Question: which of 14 crystals of space group C2/m that contain oxygen has a minimum direct gap of 3.29 eV, within 0.10 eV? The minimum direct gap is calculated with PBEsol in the unnamed plane-wave code, one candidate at a time. Known formation energies of the candidates, from earlier calculations:

| candidate | formation energy (eV/atom) |
|---|---|
| SnCO4 | -1.1051 |
| Ce3HfO8 | -3.4697 |
| Sr2Nb2O7 | -2.9415 |
| Mg2SiGeO6 | -2.3909 |
| Y2InCu3O6 | -1.9688 |
| Mg2Nb2O7 | -2.7378 |
| Mg4ZnO5 | -2.4903 |
| Ti3Pb2O8 | -2.5357 |
| Ba2Nb2O7 | -2.8918 |
| SiSn3O8 | -1.9293 |
| Ca2Nb2O7 | -2.9809 |
| ThTi2O6 | -3.4060 |
| Na2HfZnO4 | -2.2946 |
| LiCu7O4 | -0.5631 |

In earlier results for crystals of space group C2/m that contain oxygen, formation energies and minimum direct gaps mostly move in opposite directions. A higher formation energy thus suggests a smaller minimum direct gap. The first candidate is Y2InCu3O6. Its minimum direct gap comes out as 1.91 eV. Too low, so next a crystal with a lower formation energy: Ba2Nb2O7, at -2.8918 eV/atom. It gives 4.38 eV. The last two results give a linear estimate of about -2.4845 eV/atom for the formation energy. Among the rest, Mg4ZnO5 (-2.4903 eV/atom) is nearest. It gives 3.86 eV. Since the value is too high, the next candidate has a higher formation energy: Na2HfZnO4, with -2.2946 eV/atom. Result: 3.24 eV. The search is over: this is the crystal sought. Total: four runs.